### Screening crystals that contain iodine for a target density

Calculations with optB88-vdW in CP2K are carried out on 16 crystals that contain iodine, one at a time, to find one with a density of 7.483 g/cm³, within 0.100 g/cm³. The mean atomic mass is already known for each candidate and is listed in the following table.

| candidate | mean atomic mass (u) |
|---|---|
| Ag2SnPbI6 (P4/m) | 130.3 |
| Cs2SnI6 (Fm-3m) | 127.3 |
| CsSnICl2 (P4/mmm) | 89.9 |
| Ca2PI (R-3m) | 59.5 |
| Ba2C2S2IN2Cl (Pm) | 55.3 |
| Na2SnPbI6 (P4/m) | 113.3 |
| YPbAsI2 (P-6m2) | 125.0 |
| Ge3I5Br (P3m1) | 103.6 |
| Cs2HfI6 (Fm-3m) | 134.0 |
| PbBiAsI2 (P-6m2) | 149.0 |
| CsSnI3 (cubic perovskite) | 126.5 |
| SrIBr (P3m1) | 98.1 |
| PtI2 (P2_1/c) | 149.6 |
| KLiSn4I10 (I422) | 111.9 |
| CsGeI2Br (Pmmm) | 107.8 |
| ReMoP2I2 (Pmc2_1) | 99.7 |

For crystals that contain iodine, previous results indicate that the density is mostly higher where the mean atomic mass is higher. The next candidate is chosen on this basis. The first candidate is CsSnICl2, whose density comes out as 3.717 g/cm³. The value lies below the target. The search therefore moves to PtI2, whose mean atomic mass of 149.6 u is higher, and obtains 7.433 g/cm³. This is the crystal that was sought, and the search concludes here.